This section describes a search among 10 crystals of three elements for a density of 4.375 g/cm³, within a tolerance of 0.100 g/cm³. Each candidate was calculated in turn with PBE as implemented in the unnamed code. We list below the mean atomic mass of all candidates, which is known beforehand.

| candidate | mean atomic mass (u) |
|---|---|
| NaY4Tl3 (Im-3m) | 123.97 |
| Ga4As3P (Amm2) | 66.83 |
| Ca2Ag2O (Fd-3m) | 62.38 |
| Cd3HgSe4 (I-42m) | 106.71 |
| BaCa2P2 (P4/mbm) | 55.89 |
| CdSb3O (P4/mmm) | 98.74 |
| Al3Si2N3 (R3m) | 22.39 |
| Zn4SO3 (P3m1) | 42.70 |
| Be3CdO4 (P-62c) | 25.43 |
| Zr3TiC4 (Cmmm) | 46.20 |

The choice is guided by earlier results for crystals of three elements: those with a higher mean atomic mass mostly also have a higher density.

The search begins with Cd3HgSe4. Its density is 5.914 g/cm³. Too high a value calls for a lower mean atomic mass. The next candidate is Ca2Ag2O, at 62.38 u, and it gives 4.012 g/cm³. Fitting a straight line to the last two results gives a mean atomic mass of about 70.84 u for the target. The next candidate is Ga4As3P (66.83 u), the nearest one remaining, which gives 4.833 g/cm³. Taken together, the results so far and the rule that guided the search place the wanted crystal at a mean atomic mass between 62.38 u and 66.83 u. None of the candidates not yet computed falls within this interval, so the search ends here. The closest result was obtained for Ca2Ag2O, at 4.012 g/cm³.